The exercise asked which of 15 phosphorus-doped crystals had a maximum gap near the Fermi level of 1.50 eV, within 0.05 eV. The maximum gap near the Fermi level was calculated with GFN1-xTB in tblite, one candidate at a time.

From earlier calculations, the distance to the site's neighbours was available for all candidates, as shown here.

| candidate | crystal structure | defect | mean distance to neighbours (Å) |
|---|---|---|---|
| Si2GeC3 | P3m1 | P-doped, cell of 24 atoms | 1.906 |
| MoSeS | P6_3mc | P-doped, +1.5% biaxial strain in the (0001) plane, cell of 24 atoms | 2.513 |
| Ge | P4_32_12 | P-doped, cell of 24 atoms | 2.513 |
| Si5PbC6 | Cm | P-doped, cell of 24 atoms | 1.913 |
| Si7Ge | P-42m | P-doped, +2.4% biaxial strain in the (001) plane, cell of 32 atoms | 2.425 |
| WMoSe2S2 | P3m1 | P-doped, cell of 48 atoms | 2.498 |
| WS2 | P6_3/mmc | P-doped, +2% biaxial strain in the (0001) plane, cell of 24 atoms | 2.453 |
| WMoSeS3 | Pm | P-doped, cell of 24 atoms | 2.504 |
| Si3Ge2 | R-3m | P-doped, cell of 30 atoms | 2.496 |
| Si5SnC6 | P3m1 | P-doped, cell of 48 atoms | 2.230 |
| C | I4/mmm | P-doped, cell of 32 atoms | 1.765 |
| Si4Ge5Sn | Imm2 | P-doped, cell of 30 atoms | 2.405 |
| Si3Ge | R3m | P-doped, +4.5% biaxial strain in the (0001) plane, cell of 28 atoms | 2.504 |
| W3MoSe2S6 | Pm | P-doped, cell of 24 atoms | 2.491 |
| GeC | P3m1 | P-doped, cell of 30 atoms | 2.327 |

Earlier data on phosphorus-doped crystals showed a larger distance to the site's neighbours mostly paired with a smaller maximum gap near the Fermi level. The next candidate was chosen with this in mind.

1. The search started with P-doped WS2. Its maximum gap near the Fermi level was 0.87 eV.
2. Since the value was below the target, the search moved to a smaller distance to the site's neighbours with P-doped GeC, at 2.327 Å, which gave 1.49 eV.

With 1.49 eV, P-doped GeC met the target of 1.50 eV, after two runs.